### Finding the pressure at which LaPd3B (Pm-3m) reaches a target lattice parameter a

At which pressure does the lattice parameter a of LaPd3B (Pm-3m) reach 4.332 Å, within 0.008 Å? We answer this with PET-MAD-S 1.6 calculations in UPET 0.3.1. The available settings are 0, 4, 8 and 16 GPa. Runs at any other setting are not possible.

The first setting is 8 GPa. It gives 4.296 Å. The last run gives a value that is too low. The next setting follows from the fact that pressure usually shortens the lattice parameters. It is 0 GPa, and it gives 4.386 Å. A straight line through the last two runs reaches the target at about 4.8 GPa. The nearest available setting is 4 GPa. It gives 4.337 Å. The result lies within the tolerance of the target value. We stop.